Target bulk modulus search in crystals of space group Pmmm that contain cobalt

Sought here is a crystal among 14 crystals of space group Pmmm that contain cobalt with a bulk modulus of 112.02 GPa, within 3.00 GPa. Values come from MACE-MPA-0 in MACE, one candidate at a time.

Earlier calculations give the mean nearest-neighbour distance of each candidate:

```
candidate,mean nearest-neighbour distance (Å)
Lu2CoRuC2,2.033
CoNiPdPt,2.645
CoAgPtRu,2.706
Fe2Co3Pt3,2.600
TiAlCoCu,2.524
FeCoPt2,2.677
TaCoIrRu,2.697
CoAgRu2,2.540
MnCoPdPt,2.689
Mn5Fe3Co4,2.475
CoCu2Pt,2.546
Cd2Co3Ni3C2,2.073
Fe2Co3Ag3,2.607
Lu2CoRhC2,2.041
```

Earlier results for crystals of space group Pmmm that contain cobalt show that those with a larger mean nearest-neighbour distance mostly have a higher bulk modulus. This guides the choice.

First up: MnCoPdPt, with a bulk modulus of 176.28 GPa.

That is too high, so a crystal with a smaller mean nearest-neighbour distance is next: Mn5Fe3Co4, whose mean nearest-neighbour distance is 2.475 Å. It gives 110.47 GPa.

The search ends here, after two runs: this crystal meets the target, 112.02 GPa.